## Finding a crystal with a given volume per atom among crystals of three elements

We searched 9 crystals of three elements for one with a volume per atom of 14.05 Å³, within 0.80 Å³, computing the volume per atom of each candidate in turn with MACE-MPA-0+D3(BJ) in MACE 0.3.16.

We already had the mean atomic mass of each candidate, listed here.

```
candidate,structure,mean atomic mass (u)
W2SeS3,Pmc2_1,90
LiInTe2,I-42d,94
Al5Ga2As7,C2,57
BiSbI6,P312,137
Mg2Zn5O7,R3m,35
AlGa3O6,Cm,33
Zr3GeO8,C222,40
Hf3Se5S,P31m,107
MnCdSe2,R3m,81
```

For crystals of three elements, earlier results show a larger volume per atom mostly where the mean atomic mass is higher, so this trend guides the search. We started with BiSbI6, which gives 41.62 Å³. The result exceeds the target, so the next choice was Zr3GeO8, with its lower mean atomic mass of 40 u. It gives 13.70 Å³. This is within the tolerance, so the crystal sought has been found after two runs.